Finding the biaxial strain in the (010) plane that gives MgSiN2 (Pna2_1) a chosen minimum direct gap

The task is to find the biaxial strain in the (010) plane at which MgSiN2 (Pna2_1) has a minimum direct gap of 6.3 eV. A deviation of 0.1 eV is allowed. Each run uses PBE0@PBE in GPAW. Before these calculations, all structures were relaxed with PBEsol. Settings in between cannot be run. The allowed settings are -1.2, 0, +1.2 and +2.4 %.

The first run is at 0 %. It gives 6.6 eV. Too high so far. A single run cannot show the direction. We therefore try +1.2 %, which gives 6.5 eV. The last step went the right way but not far enough. So we go further, to +2.4 %. It gives 6.3 eV. The value lies within the tolerance. We stop after three runs.